Among 11 sheets that contain bismuth, one is sought whose ionisation energy equals 5.80 eV to within 0.07 eV. Calculations with r2SCAN+D4 in VASP are made for a single candidate at a time. Note on method: the structures were relaxed with PBE+D3(BJ) ahead of, and independently of, the calculations reported here.

Earlier calculations give the following values of band gap for the candidates.

```
candidate	form	band gap (eV)
Bi2Sb4Te3Se6	single layer	1.0
Bi2Te2S	3 layers	0.6
BiSb3Te6	2 layers	0.6
Bi2TeSe2	single layer	1.5
Bi2Se3	2 layers	0.8
Bi4Te5Se	2 layers	0.7
BiSbTe3	single layer	1.1
BiClO	3 layers	3.1
BiSbTeSe2	single layer	1.2
Bi2S3	single layer	1.5
Bi2Te3	3 layers	0.7
```

In earlier work on sheets that contain bismuth, those with a larger band gap were mostly found to have a higher ionisation energy. Candidates are picked with this in mind. A first calculation, for Bi2Te2S, returns 5.14 eV. Since the result is below the target, BiSbTeSe2 is chosen next for its larger band gap of 1.2 eV. Its result is 5.76 eV. That matches the target of 5.80 eV to within tolerance, so this crystal is the one sought, found after two runs.